Search for a specified elastic constant C33 among crystals that contain molybdenum

The objective is to find, among 10 crystals that contain molybdenum, a crystal whose elastic constant C33 is 64.50 GPa within 0.50 GPa. Each candidate is calculated separately with PBE+D3(BJ) in the unnamed plane-wave code.

Earlier calculations provide the formation energy for each candidate. These values are given in the following table.

| candidate | formation energy (eV/atom) |
|---|---|
| ReMo3S8 (P-6m2) | -0.8584 |
| HfMoS4 (P-6m2) | -1.1670 |
| MoTeS (R3m) | -0.5942 |
| TiMoS4 (P-6m2) | -1.1345 |
| MoTeS (P6_3mc) | -0.5986 |
| PtMoTe2Se2 (P3m1) | -0.1776 |
| W2Mo2TeSe6S (P3m1) | -0.5922 |
| WMoS2O2 (P-6m2) | -1.2859 |
| ZrMoS4 (P-6m2) | -1.1612 |
| TaMoSe2S2 (P-6m2) | -0.9365 |

For crystals that contain molybdenum, earlier results indicate that the elastic constant C33 is mostly higher where the formation energy is higher. This trend is used to select the next candidate.

The initial candidate is ZrMoS4, which gives 55.86 GPa.

To raise the result, the next crystal has a higher formation energy: ReMo3S8, at -0.8584 eV/atom. Its calculation gives 65.74 GPa.

Drawing a straight line through the two most recent results gives a formation energy of roughly -0.8964 eV/atom. Among those left, TaMoSe2S2 (-0.9365 eV/atom) is nearest and yields 64.19 GPa.

This is the crystal in question, and no further candidates are examined.